The question addressed here is which of 11 crystals that contain lanthanum has a formation energy of -2.2259 eV/atom, within 0.1000 eV/atom. The formation energy is calculated with PBEsol in VASP 6.6.1 for one candidate at a time.

Previous calculations supply the volume per atom of all candidates considered here, which are listed in the following table.

| candidate | structure | volume per atom (Å³) |
|---|---|---|
| LaNd3Zr4O14 | R-3m | 13.7 |
| LaNi2Si3 | P6/mmm | 14.8 |
| LaPd3 | Cu3Au type | 17.9 |
| LaYV2O8 | I-4m2 | 14.0 |
| La4Zr2SiO12 | R-3 | 12.5 |
| La2NbZnO6 | P4/mmm | 12.7 |
| NaLaSn2O6 | P4/mmm | 13.2 |
| La2InFeO6 | R-3 | 13.0 |
| La3Zn | Cu3Au type | 28.5 |
| LaGaBi2Br3 | P4/mmm | 32.8 |
| Li2LaAl3 | P6/mmm | 19.0 |

For crystals that contain lanthanum, earlier results indicate that a larger volume per atom mostly comes with a higher formation energy. This relation is used to direct the search.

For the first candidate, La4Zr2SiO12, the result is -3.4438 eV/atom.

The result lies below the target, so the next candidate should have a larger volume per atom. This is Li2LaAl3, whose volume per atom is 19.0 Å³, and it yields -0.2939 eV/atom.

The last two results, joined by a straight line, point to a volume per atom of about 15.0 Å³. The search therefore continues with LaNi2Si3, whose volume per atom of 14.8 Å³ is the closest among those left, and obtains -0.6924 eV/atom.

Since this is too high, a crystal with a smaller volume per atom is taken next: La2NbZnO6, with a volume per atom of 12.7 Å³, which gives -2.7713 eV/atom.

Drawing a straight line through the two most recent results places the target near a volume per atom of 13.3 Å³, so NaLaSn2O6, the closest of those left at 13.2 Å³, is calculated next and yields -2.1888 eV/atom.

This crystal is therefore the one that was sought, and the search ends here.